**Effect of biaxial strain in the (111) plane on the maximum zone-centre phonon frequency without LO shift of CuBr (zinc blende)**

This section determines, by PBE calculations in VASP 6.6.1, the biaxial strain in the (111) plane for which the maximum zone-centre phonon frequency without LO shift of CuBr (zinc blende) is 114.28 cm⁻¹, within 0.70 cm⁻¹. Calculations can be carried out only at the following settings: -1, 0, +1 and +2 %.

A first calculation at 0 % gives a value of 118.15 cm⁻¹. The result exceeds the target, but one run does not indicate the direction of change. A second run at +1 % gives 114.12 cm⁻¹. As this is within the tolerance of the target value, no further runs were made. The search required two runs. An interpolation between the runs gives about +0.96 % for exactly 114.28 cm⁻¹.